Searching crystals that contain tin for a chosen elastic constant C44

In this example we search among 12 crystals that contain tin. The goal is an elastic constant C44 of 74.4 GPa, within 2.0 GPa. We run SevenNet-0 calculations in SevenNet 0.13.0, one candidate after another.

Earlier calculations give the formation energy of each candidate. The table below lists these values.

| candidate | formation energy (eV/atom) |
|---|---|
| Ag2AuSn (P3m1) | 0.04 |
| CaMg2Sn2S5 (I4/mmm) | −1.09 |
| SnPb2Se3 (P-3m1) | −0.53 |
| Sc2Al2SnC2 (R3m) | −0.15 |
| Hg2SnF6 (P-31m) | −1.65 |
| CdSnO3 (R-3) | −1.47 |
| Cu2AuSn3 (P6_3/mmc) | −0.10 |
| NaLaSn2O6 (P4/mmm) | −2.10 |
| Si2Sn2C (R3m) | 0.63 |
| Ba2SnPbO6 (P4/mmm) | −1.97 |
| BaAl2SnO6 (P4/mmm) | −2.26 |
| Sr3HfSn2O9 (P4/mmm) | −2.62 |

For crystals that contain tin, a higher formation energy mostly goes with a lower elastic constant C44. Earlier results show this. It helps us pick the next candidate. Our first choice is NaLaSn2O6. For it we obtain 57.7 GPa. The target is higher than this. We move to a crystal with a lower formation energy. That is Sr3HfSn2O9, at −2.62 eV/atom. The result is 73.1 GPa. That is a match. The crystal meets the target of 74.4 GPa, and the search ends after two runs.